In this example we ask which of 13 crystals of space group F-43m that contain oxygen has a band gap of 4.612 eV, within 0.200 eV. The band gap is calculated for one candidate at a time, using PBE in SIESTA 5.4.2.

For each candidate, the mean nearest-neighbour distance is known from earlier calculations and is shown below.

\begin{tabular}{lr}
\hline
candidate & mean nearest-neighbour distance (Å) \\
\hline
BaSrHfTiO6 & 2.180 \\
RbIO4 & 2.132 \\
BaCaHfTiO6 & 2.168 \\
SiCO4 & 1.419 \\
SrCaHfGeO6 & 2.111 \\
KSrSnBiO6 & 2.275 \\
CaTaBiO6 & 2.087 \\
Mg4SiGeO8 & 1.845 \\
BaZrSnPbO6 & 2.268 \\
MgZnO2 & 2.001 \\
CaNbCrPbO6 & 2.138 \\
BaNbCrPbO6 & 2.180 \\
TiSiO4 & 1.669 \\
\hline
\end{tabular}

For crystals of space group F-43m that contain oxygen, earlier results suggest a simple rule: where the mean nearest-neighbour distance is larger, the band gap is mostly smaller. We let this rule guide the search. We begin with MgZnO2. Its band gap comes out as 1.777 eV. Because this is too low, the next run is for TiSiO4, a crystal with a smaller mean nearest-neighbour distance (1.669 Å). It yields 4.001 eV. This is too low, so we next choose a crystal with a smaller mean nearest-neighbour distance: SiCO4, whose mean nearest-neighbour distance is 1.419 Å. It gives 5.843 eV. After three runs, the search can be brought to a close. The results so far, read together with the guiding rule, place the mean nearest-neighbour distance of the wanted crystal between 1.419 Å and 1.669 Å. None of the candidates not yet tried lies in this interval. The nearest value obtained was that of TiSiO4, at 4.001 eV.